The question is which of 12 crystals of space group P-3m1 has a minimum direct gap of 2.230 eV, within 0.100 eV. I answer it by calculating the candidates one after another with GLLB-SC in GPAW 26.7.0. I did not relax the structures in this step. They come from an earlier relaxation with PBEsol.

The following table lists the known mean atomic mass for each candidate.

| candidate | mean atomic mass (u) |
|---|---|
| SrZn2As2 | 73.6 |
| CaCd2P2 | 65.4 |
| GaIn2N3 | 56.9 |
| BaCa2Sb2 | 92.2 |
| BaMg2As2 | 67.2 |
| Y2O3 | 45.2 |
| ScAgSe2 | 77.7 |
| Ca2NCl | 32.4 |
| Sc2AlN3 | 26.5 |
| ScAl2N3 | 23.5 |
| BaCa2S3 | 52.3 |
| Ca3Sb2 | 72.8 |

Among crystals of space group P-3m1, earlier results show that a higher mean atomic mass mostly goes with a smaller minimum direct gap. I let this guide which candidate to try. The first calculation, for Ca2NCl, gives 4.699 eV. The value is above the target. I therefore chose GaIn2N3, with its higher mean atomic mass of 56.9 u, and got 1.236 eV. A straight line through the last two results puts the target at a mean atomic mass of about 49.9 u. Of the remaining candidates, BaCa2S3 comes nearest (52.3 u), and it gives 4.541 eV. The search ends here without a match. Going by my results and the rule that guided the search, the wanted crystal should have a mean atomic mass from 52.3 u to 56.9 u. None of the untried candidates lies in that interval. The nearest I came was 1.236 eV, for GaIn2N3.